Biaxial strain in the (001) plane needed to reach a target density for Fe2Ni5Pd4Pt (Pm)

Goal: find the biaxial strain in the (001) plane at which Fe2Ni5Pd4Pt (Pm) has a density of 11.18 g/cm³ within 0.01 g/cm³, using PBEsol calculations in VASP. Sampling is restricted to 0, +0.75, +1.5 and +2.25 %, with nothing in between.

With 0 % as the starting point, the value is 11.36 g/cm³. The value so far is too high. Since stretching a crystal usually lowers its density, the next run moves to +0.75 %, which gives 11.27 g/cm³. A straight line through the last two runs reaches the target at about +1.50 %. The nearest available setting, +1.5 %, gives 11.18 g/cm³. This falls within the tolerance, so the search for 11.18 g/cm³ ends with three runs.